### Finding the biaxial strain in the (001) plane that gives Al4Ga2AsP5 (Cm) a chosen band gap

At which biaxial strain in the (001) plane does the band gap of Al4Ga2AsP5 (Cm) reach 1.916 eV, within 0.010 eV? Calculations with HSE06@PBE in GPAW answer the question. The calculations start from structures that had already been relaxed with r2SCAN. Calculations are available only at 0, +1, +2 and +3 %.

A first run at 0 % yields 2.150 eV. At the first setting, which lies at the edge of the range, the value was too high. The search continues on the only side left, with +1 %, and the result is 2.119 eV. That moved toward the target without reaching it. The next run goes further, to +2 %, and gives 2.016 eV. Drawing a straight line through the last two results puts the target near +3.0 %. The run is made at +3 %, the nearest available setting, and gives 1.920 eV. That is close enough to the target of 1.916 eV, and the search stops here.

The following table gives every run mentioned above, listed in the order they were made.

```
strain (%)  band gap (eV)
0                   2.150
1                   2.119
2                   2.016
3                   1.920
```